Calculations with PET-OMat-S in UPET 0.3.1 were used to find at which strain along [100] under uniaxial stress the uniaxial stress of ZrTiGe2 (Amm2) came to 1.446 GPa, within 0.200 GPa. Only the settings -1.5, -0.75, +0.75 and +1.5 % were open to calculation.

The first run, at -0.75 %, gave -0.899 GPa. The value so far was too low. Since more stretching needs more tensile stress, the next run used +0.75 %, which gave 0.980 GPa. The last step had gone the right way but not far enough, so the next run was made further on, at +1.5 %. It gave 1.791 GPa. The search ended without a matching setting. Between +0.75 % and +1.5 %, which were adjacent, the results bracketed 1.446 GPa without either lying within the tolerance. The nearest value, 1.791 GPa, belonged to +1.5 %. A straight line through both results crossed 1.446 GPa near +1.18 %.

A record of all runs, kept in the order in which they were made, follows.

| strain (%) | uniaxial stress (GPa) |
|---|---|
| -0.75 | -0.899 |
| 0.75 | 0.980 |
| 1.5 | 1.791 |